**Finding the right biaxial strain in the (001) plane for the minimum direct gap of ScGa2InO6 (Cm)**

For ScGa2InO6 (Cm), we want a minimum direct gap of 2.073 eV (within 0.020 eV) and ask which biaxial strain in the (001) plane gives it. Calculations with PBE in SIESTA were used to find out. All crystal structures come from an earlier relaxation with PBEsol. Our choice was restricted to the settings we could actually run, which were 0, +1, +2 and +3 %.

We started at 0 % and got 2.349 eV. The value from the first run, at the extreme setting, was too high. With only one direction left to go, we moved on to +1 %. This run gave 2.218 eV. From a straight line through the last two runs we expect the target at about +2.1 %. The nearest setting is +2 %, giving 2.073 eV. This meets the target of 2.073 eV within the tolerance, which ends the search.

Below is a table of all the runs mentioned above, kept in the order in which they were run.

\begin{tabular}{lr}
\hline
strain (\%) & minimum direct gap (eV) \\
\hline
0 & 2.349 \\
1 & 2.218 \\
2 & 2.073 \\
\hline
\end{tabular}